Sought is the strain along [001] under uniaxial stress at which NbCrS4 (Cmmm) has a volume per atom of 18.27 Å³, within 0.02 Å³. Calculations with PBEsol in GPAW are used. Calculations can be carried out only at -2, -1, 0, +1 and +2 %.

Starting at 0 %, the result is 18.31 Å³. It is known that stretching a crystal usually gives it more volume. With the current value too high, -2 % was therefore chosen next, and 18.11 Å³ was obtained. As the target is bracketed by -2 % and 0 %, the intermediate setting -1 % is taken. It gives 18.21 Å³. No setting meets the target. The target of 18.27 Å³ lies between the results for the neighbouring settings -1 % and 0 %, but neither result is within the tolerance. The closest is 0 %, with 18.31 Å³. A straight-line interpolation between the two reaches the target at about -0.4 %.

For reference, the runs are tabulated below in the order of execution.

```
strain (%)  volume per atom (Å³)
0                          18.31
-2                         18.11
-1                         18.21
```